## A search through crystals that contain hafnium for a wanted formation energy

In this section I try to find which of 10 crystals that contain hafnium has a formation energy of −0.9752 eV/atom to within 0.0900 eV/atom, calculating the formation energy of one candidate after another with PBE in CP2K.

The following table gives the mean atomic mass of each candidate, which was known before the search.

| candidate | structure | mean atomic mass (u) |
|---|---|---|
| HfTiN2O | Cc | 54 |
| Hf2TaNiSi4 | Pm | 89 |
| Hf3TiO8 | Pmm2 | 59 |
| Sr2HfTiO6 | Amm2 | 50 |
| ZrHfNb2O8 | C222 | 49 |
| HfNbCN | P4/mmm | 74 |
| Hf3CrC2N2 | P4mm | 80 |
| Ba3HfTi2O9 | Pmm2 | 55 |
| Zr2HfTiSe8 | P-4m2 | 87 |
| HfMoPbO6 | F-43m | 64 |

For crystals that contain hafnium, earlier results indicate that a higher mean atomic mass usually goes together with a higher formation energy. This helped in deciding which candidate to try.

The first calculation was done for Hf3TiO8, and the result is −3.3922 eV/atom. The value is below the target, so the search moves to a candidate with a higher mean atomic mass. This is Hf2TaNiSi4, whose mean atomic mass is 89 u, and it gives −0.5076 eV/atom. A straight line through the last two results puts the target at a mean atomic mass of about 84 u. Of the remaining candidates, Zr2HfTiSe8 comes closest with 87 u, and it gives −1.0066 eV/atom. This is close enough to the target of −0.9752 eV/atom, so this crystal is the one that was sought, found after three runs.